The aim here is to find the share of Y replaced by Sc at which the entropy at 298 K of YS (rock salt) comes to 27.74 J/(K·mol of atoms), within 0.20 J/(K·mol of atoms). Each step is a PET-OMAD-S calculation run in UPET. Since calculations could be done at 0, 25, 50, 75 and 100 % only, the question must be answered among these values.

Starting at 25 %, we find 28.68 J/(K·mol of atoms). This is too high, and a single run does not tell us which way to move, so a second run is made at 50 %. It gives 27.80 J/(K·mol of atoms). This lies within the tolerance, so 27.74 J/(K·mol of atoms) counts as reached after two runs in total.